## Finding the biaxial strain in the (0001) plane that gives Ca2SiCO6 (R32) the wanted minimum direct gap

The task here is to find the biaxial strain in the (0001) plane at which Ca2SiCO6 (R32) has a minimum direct gap of 3.91 eV, allowing 0.01 eV either way. The calculations use PBE in SIESTA. I can only run the calculation at the following settings: -1.2, 0, +1.2 and +2.4 %.

A run at 0 % comes first, and it yields 4.00 eV. Since the result lies above the target and one run says nothing about the direction, I add a run at +2.4 %, which gives 3.80 eV. The linear estimate from the last two runs puts the target at about +1.1 %. The nearest setting I can use is +1.2 %, and there I get 3.91 eV. This is within the tolerance, so the search ends here.